At which biaxial strain in the (001) plane does the volume per atom of CeO2 (fluorite) come to 13.35 Å³, within 0.02 Å³? This is determined below with PBE+D3 in GPAW. The settings considered here are restricted to -1, -0.5, 0, +0.5 and +1 %.

The first run, at 0 %, yields 13.44 Å³.

It is known that stretching a crystal usually gives it more volume. With the current value too high, the calculation was therefore repeated at -1 %, which yielded 13.25 Å³.

A straight line through the last two runs reaches the target at about -0.47 %. The nearest available setting, -0.5 %, gives 13.35 Å³.

With this value, the target of 13.35 Å³ is met within the tolerance, so the search was ended after three runs.